### The longitudinal speed of sound of crystals that contain silicon: a screening

Which of 8 crystals that contain silicon has a longitudinal speed of sound of 5.05 km/s, within 0.07 km/s? We calculate the longitudinal speed of sound with LDA in SIESTA, one candidate at a time. Earlier calculations give the volume per atom of each candidate, as the following table lists.

| candidate | structure | volume per atom (Å³) |
|---|---|---|
| SiGeSn2O8 | I-4m2 | 11.045 |
| Si6SnPb | R3m | 23.363 |
| IrSi2 | fluorite | 15.047 |
| SiSn | P6_3mc | 26.567 |
| CaSiGe | R3m | 22.019 |
| ScSi3 | Cu3Au type | 14.796 |
| TiWSi2 | P-6m2 | 14.336 |
| SiSn | zinc blende | 26.601 |

Among crystals that contain silicon, a larger volume per atom mostly goes with a lower longitudinal speed of sound, as earlier results show. The search uses this to choose its candidates. For CaSiGe, the first candidate, the calculated longitudinal speed of sound is 6.03 km/s. This is too high, so the next candidate has a larger volume per atom: SiSn (zinc blende), with 26.601 Å³. It gives 5.05 km/s. The crystal thus fulfils the condition, and the search ends after two runs.